# Adjusting the band gap of MoSe2 (P6_3/mmc) by varying the biaxial strain in the (0001) plane

Our question concerns MoSe2 (P6_3/mmc): for which biaxial strain in the (0001) plane is its band gap equal to 0.726 eV, within a tolerance of 0.006 eV? We answer it by calculation, using Elk 10.4.9 with LDA. The geometry of each crystal was fixed in advance by a relaxation with PBE+D3(BJ). Only the settings -2, -1, 0, +1 and +2 % are available for the calculations.

A first calculation is made at 0 %. The result is 0.683 eV. The result falls short of the target. With only one point, the right direction is unknown, so a second calculation follows at -1 %. It gives 0.712 eV. We are still short of the target, although the direction is right. We therefore proceed to -2 % and find 0.743 eV. The results for -2 % and -1 % bracket the target of 0.726 eV, and there is no setting between them. Neither result lies within the tolerance. The best we can report is -1 %, which gives 0.712 eV, together with a linear estimate of about -1.5 % for the setting that would meet the target.